The mean nearest-neighbour distance of TiNi2O4 (spinel) should come to 1.9269 Å, give or take 0.0020 Å. We vary the share of Ni replaced by Mn and compute the mean nearest-neighbour distance with PBEsol in VASP. Calculations exist for 0, 25, 50, 75 and 100 % and for no other settings.

At 100 %, the first run gives 1.9404 Å.

The first run used an end setting and gave a value that was too high. Only settings on one side remain. The next is 75 %, which gives 1.9255 Å. This lies within the tolerance of the target. The search took two runs.